# Selecting from crystals that contain tungsten by density

Among 17 crystals that contain tungsten, we look for one with a density of 12.18 g/cm³ within 0.40 g/cm³, calculating candidates one at a time with PBEsol in VASP 6.6.1. Each candidate's mean atomic mass, already known, is listed in the table.

```
candidate          mean atomic mass (u)
TaWMo2P4 (P-6m2)                   85.1
TaWMo (Amm2)                      153.6
Ta5W (Cmmm)                       181.4
NbWAsP3 (Cm)                       74.1
ZrHf4W3C8 (Cm)                     90.8
WSi4C5 (R3m)                       35.6
NiWSi (Amm2)                       90.2
Ti2TaW3 (P3m1)                    138.0
Ba2CuWO6 (I4/mmm)                  61.8
W2MoC3 (Cm)                        83.3
WMoSn2S8 (Pmm2)                    64.5
AlNiW4 (R-3m)                     136.8
HfTi2WO8 (P2)                      48.8
NbWMo2Ge8 (Pmmm)                   87.5
WMoC2 (Pmm2)                       76.0
TiWN2 (Pmm2)                       64.9
CrWO6 (P2_1)                       41.5
```

Since earlier results for crystals that contain tungsten show that a higher mean atomic mass mostly goes with a higher density, the choice follows this trend. First, TaWMo2P4 is calculated, giving 7.95 g/cm³. Too low. The next candidate has a higher mean atomic mass: AlNiW4, at 136.8 u, gives 13.57 g/cm³. A lower mean atomic mass should lower the result, so ZrHf4W3C8 (90.8 u) is calculated next, giving 13.18 g/cm³. Too high. The next candidate has a lower mean atomic mass: NbWMo2Ge8, at 87.5 u, gives 9.60 g/cm³. Since the result is too low, we turn to a higher mean atomic mass and take NiWSi (90.2 u). It gives 12.30 g/cm³. This result is within tolerance of the target, so this is the crystal sought.